The question was at which biaxial strain in the (110) plane the volume per atom of ZnCdTe2 (P-4m2) reaches 30.968 Å³, within 0.070 Å³. We answered it with bond-order calculations in LAMMPS. Runs were only possible at -2.4, -1.2, 0, +1.2 and +2.4 %.

Starting at 0 %, we obtained 30.607 Å³.

Because stretching a crystal usually gives it more volume and the last result was too low, the next setting followed directly: +1.2 %. Its run gave 30.977 Å³. This was close enough to 30.968 Å³, which ended the search after two runs.